### Picking one of the films with (110) faces that contain gold by its density of states near the Fermi level

Which of these 11 films with (110) faces that contain gold has a density of states near the Fermi level of 1.105 states/eV per atom, within 0.030 states/eV per atom? To find out, I calculate the density of states near the Fermi level for one candidate at a time with PBE in SIESTA.

Earlier calculations give the mean nearest-neighbour distance for every candidate, as follows:

| candidate | crystal structure | film | mean nearest-neighbour distance (Å) |
|---|---|---|---|
| Mg2AgAu(110) | – | 9 Å, Ag at the surface | 2.822 |
| LaAu(110) | – | 10 Å, La at the surface | 3.130 |
| Mg2CuAu(110) | – | 9 Å, Cu at the surface | 2.765 |
| Zr4Zn2AuPd(110) | – | 10 Å, Au at the surface | 2.869 |
| LaScAu2(110) | – | 10 Å, Sc at the surface | 2.933 |
| InAuSn(110) | C2/m | 10.7 Å | 2.855 |
| La2ZnAu(110) | P4/mmm | 8.0 Å | 3.173 |
| LaYAu2(110) | – | 10 Å, Y at the surface | 3.042 |
| MgAu(110) | – | 9 Å, Au at the surface | 2.819 |
| CrAu4(110) | I4/m | 4.6 Å | 2.764 |
| Ni2AuSn(110) | Heusler | 8.8 Å | 2.648 |

Among films with (110) faces that contain gold, a larger mean nearest-neighbour distance has mostly gone with a higher density of states near the Fermi level in earlier results. That helped decide which candidate to try. The first calculation, for LaScAu2(110), gave 0.943 states/eV per atom. Too low, so the search moved to a larger mean nearest-neighbour distance. The next candidate, LaYAu2(110) with 3.042 Å, gave 0.836 states/eV per atom. The result for LaYAu2(110) did not follow the rule of thumb and moved away from the target. The mean nearest-neighbour distance is clearly not the only thing that matters, so I kept going. Since the result is below the target, I moved to a larger mean nearest-neighbour distance and took La2ZnAu(110) (3.173 Å), which gave 1.116 states/eV per atom. That matches the target of 1.105 states/eV per atom within the tolerance, so this is the crystal I was looking for. It took three runs to find it.